Here we search for a band gap of 0.915 eV, within 0.040 eV, among 11 crystals of space group Cmm2. Candidates are calculated one at a time with PBE+D3(BJ) in GPAW. We start from the mean nearest-neighbour distance of each candidate, which earlier calculations provide. The values are collected below.

```
candidate   mean nearest-neighbour distance (Å)
MgSn2O3                                   2.073
ZrTi3N4Cl4                                2.164
CuSn2O3                                   2.048
ZnSn2O3                                   2.085
HfTi3N4Cl4                                2.160
B2AsN                                     1.585
Ti3SnN4Cl4                                2.151
B2SbN                                     1.630
CdSn2O3                                   2.195
B2PN                                      1.559
Cu2WSe2S2                                 2.296
```

To choose the next candidate, we use a trend seen in earlier results for crystals of space group Cmm2: those with a larger mean nearest-neighbour distance mostly have a larger band gap.

The first candidate is B2AsN, and its band gap comes out as 0.168 eV. The result is below the target. We therefore pick a crystal with a larger mean nearest-neighbour distance, MgSn2O3 (2.073 Å), and get 0.630 eV. Too low. Next is Cu2WSe2S2, whose mean nearest-neighbour distance is larger, at 2.296 Å. Its result is 0.904 eV. This is within the tolerance, so this crystal is the one we were looking for.